The exercise asked at which pressure the density of Y2PF3 (Cmmm) reached 3.178 g/cm³, within 0.010 g/cm³. Calculations with r2SCAN in VASP were used to answer it. Calculations were limited to the settings 0, 2, 4 and 6 GPa.

A first run was made at 0 GPa. It gave 3.080 g/cm³.

Given a value that was too low, and given that pressure raises the density, the search moved to 2 GPa. The calculation returned 3.175 g/cm³. With the result inside the tolerance around the target of 3.178 g/cm³, the search finished after two runs.